This search looks for the biaxial strain in the (001) plane that brings the in-plane stress of Ca3PbF8 (Cmmm) to 1.413 GPa, to within 0.300 GPa, using PBE calculations in GPAW. Only the settings -3, -1.5, +1.5 and +3 % are supported for runs.

At +3 %, the first run yields 3.080 GPa. The result is too high, and because more stretching needs more tensile stress, the search moves to +1.5 %. This run gives 1.599 GPa. With this result inside the tolerance, the workflow finishes after two runs.